## Finding the strain along [001] under uniaxial stress that gives Si5Ge3Sn2 (Cm) a target mean nearest-neighbour distance

The target here is a mean nearest-neighbour distance of 2.425 Å for Si5Ge3Sn2 (Cm), accepted within 0.001 Å. Runs at different values of the strain along [001] under uniaxial stress are calculated with r2SCAN in VASP until one meets it. Runs are available only at the following settings: -1.5, -0.75, 0, +0.75 and +1.5 %.

The first run, at -1.5 %, gives 2.414 Å.

So far the value is too low. It is known that stretching a crystal usually moves its atoms apart, and this points to -0.75 % as the next setting. The run there returns 2.420 Å.

The last two results define a straight line that reaches the target at about -0.12 %. Since the closest setting available is 0 %, the next run uses it and gives 2.425 Å.

The search is complete after three runs, because this value is within the tolerance.

The runs discussed so far appear below, listed in the order in which they were made.

| strain (%) | mean nearest-neighbour distance (Å) |
|---|---|
| -1.5 | 2.414 |
| -0.75 | 2.420 |
| 0 | 2.425 |